Finding a specified maximum zone-centre phonon frequency without LO shift among crystals of space group P3m1

Among 10 crystals of space group P3m1, we seek one whose maximum zone-centre phonon frequency without LO shift equals 653 cm⁻¹ within 30 cm⁻¹. The maximum zone-centre phonon frequency without LO shift is computed with PET-OMAD-S in UPET 0.3.1, for a single candidate per run. The table below lists the mean nearest-neighbour distance of each candidate, known from earlier calculations.

| candidate | mean nearest-neighbour distance (Å) |
|---|---|
| Zn2SeS | 2.3513 |
| BaSrHgBi2 | 3.2133 |
| MgAl2GeC | 2.2742 |
| HgSiAsN | 2.0143 |
| In6AsPN4 | 2.2446 |
| TiNb2CN2 | 2.1581 |
| Hf3Ta2 | 3.0073 |
| Ta2WSi3C6 | 1.9542 |
| In3B3Sb5As | 2.4741 |
| Si5Ge3PbC3 | 2.0730 |

Among crystals of space group P3m1, a larger mean nearest-neighbour distance mostly goes with a lower maximum zone-centre phonon frequency without LO shift, as earlier results show. We use this to choose which candidate to calculate.

For HgSiAsN, the first candidate, the maximum zone-centre phonon frequency without LO shift is 912 cm⁻¹.

Too high. The next candidate should have a larger mean nearest-neighbour distance, so we take In3B3Sb5As, whose mean nearest-neighbour distance is 2.4741 Å. Result: 612 cm⁻¹.

A straight line through the two latest points gives a mean nearest-neighbour distance of about 2.4113 Å. The nearest candidate left is Zn2SeS (2.3513 Å), which gives 300 cm⁻¹.

The result for Zn2SeS moved away from the target, against the rule of thumb. So the mean nearest-neighbour distance is not all that counts. We continue the search. Since we are below the target, we move to a smaller mean nearest-neighbour distance. Si5Ge3PbC3, at 2.0730 Å, gives 759 cm⁻¹.

Linear estimate from the last two points: a mean nearest-neighbour distance of about 2.1373 Å. The closest remaining candidate is TiNb2CN2, at 2.1581 Å, and it yields 671 cm⁻¹.

That meets the target of 653 cm⁻¹, so the search stops with this crystal.